Search for a target maximum zone-centre phonon frequency without LO shift among crystals of 5 elements

We sought the crystal among 13 crystals of 5 elements whose maximum zone-centre phonon frequency without LO shift is 222.03 cm⁻¹, within 30.00 cm⁻¹. The maximum zone-centre phonon frequency without LO shift was calculated for one candidate at a time with PET-OMAD-S in UPET. Previous calculations give the mean nearest-neighbour distance of all candidates. They are summarised in the table that follows.

| candidate | mean nearest-neighbour distance (Å) |
|---|---|
| ZnBe2Cd3Se5S (P3m1) | 2.39 |
| In4B2Sb2AsP3 (Cm) | 2.37 |
| Al2In4Sb2AsP3 (Cm) | 2.52 |
| BaSrWMoO8 (I-4) | 1.93 |
| Au2HgSnSe3S (Cm) | 2.45 |
| HfCu2HgSeS3 (Cm) | 2.34 |
| BaCdWMoO8 (I-4) | 1.91 |
| CsNaYTlCl6 (F-43m) | 2.83 |
| Na2MgSnSe3S (Cm) | 2.55 |
| Al2GaInBN5 (R3m) | 1.82 |
| Mg2CdPI2Cl (P4/mmm) | 2.81 |
| CsRbZrI3Br3 (C2) | 2.92 |
| Na2HgSnSe3S (Cm) | 2.61 |

For crystals of 5 elements, earlier results indicate that the maximum zone-centre phonon frequency without LO shift is mostly lower where the mean nearest-neighbour distance is larger. The choice of candidates follows this trend. For the first candidate, Al2In4Sb2AsP3, the maximum zone-centre phonon frequency without LO shift came out as 407.86 cm⁻¹. With the result above the target, we turned to Mg2CdPI2Cl, whose mean nearest-neighbour distance of 2.81 Å is larger. It yielded 222.40 cm⁻¹. It is therefore the crystal that was looked for. The search required two runs.